## Exercise: choosing from crystals of the Cu3Au type that contain iron by lattice parameter a

The target was a lattice parameter a of 3.4371 Å, with a tolerance of 0.0100 Å, and the candidates were 9 crystals of the Cu3Au type that contain iron. Each run used LDA in VASP 6.6.1 and covered a single candidate.

For every candidate, the mean atomic mass had been known beforehand. The table below gave it.

| candidate | mean atomic mass (u) |
|---|---|
| Mn3Fe | 55.16 |
| FePt3 | 160.27 |
| Fe3Ag | 68.85 |
| Fe3Ge | 60.04 |
| Fe3Au | 91.13 |
| LiFe3 | 43.62 |
| FeCo3 | 58.16 |
| FeNi3 | 57.98 |
| ZnFe3 | 58.23 |

Among crystals of the Cu3Au type that contain iron, earlier results showed that the lattice parameter a was mostly larger where the mean atomic mass was higher. The search followed this trend. Starting with Fe3Ag, we found a lattice parameter a of 3.6332 Å. Since the last result was too high, a candidate with a lower mean atomic mass was taken. For LiFe3 (43.62 u), 3.4340 Å was obtained. With the value inside the tolerance around the target of 3.4371 Å, this crystal was the answer, found after two runs.